### Tuning the mean nearest-neighbour distance of GaInBi2S6 (P-6m2) through the strain along [0001] under uniaxial stress

Sought is the strain along [0001] under uniaxial stress at which GaInBi2S6 (P-6m2) has a mean nearest-neighbour distance of 2.563 Å (within 0.002 Å). Calculations with SevenNet-0 in SevenNet are used for this. Runs may be carried out at -3, -1.5, 0, +1.5 and +3 %, and at no other settings.

First, 0 % is tried. This gives 2.575 Å.

Because stretching a crystal usually moves its atoms apart, a value that is too high indicates on which side the next setting should lie. The setting -3 % was taken and yielded 2.555 Å.

The last two runs are joined by a straight line, which meets the target at about -1.8 %. The nearest setting, -1.5 %, gives 2.564 Å.

The result lies close enough to the target, and no further runs are needed. In total, three runs were made.

All runs described above are listed in the table below, in the order in which they were carried out.

```
strain (%),mean nearest-neighbour distance (Å)
0,2.575
-3,2.555
-1.5,2.564
```